**Reaching a wanted band gap in K4ZnP2 (R-3m) by adjusting the share of K replaced by Rb**

Using LDA in GPAW, we search for the share of K replaced by Rb at which the band gap of K4ZnP2 (R-3m) equals 0.57 eV to within 0.01 eV. All crystal structures had first been relaxed with PBEsol, and the calculations were then carried out on those structures. We should keep in mind that runs are possible only at 0, 25, 50, 75 and 100 %.

The search opens with a run at 75 %, which gives 0.51 eV.

That lies below the target. With only one run we do not yet know which way to move, so we add a run at 50 %, which yields 0.57 eV.

That falls within the tolerance, so no further runs are needed, and the search is complete after two runs.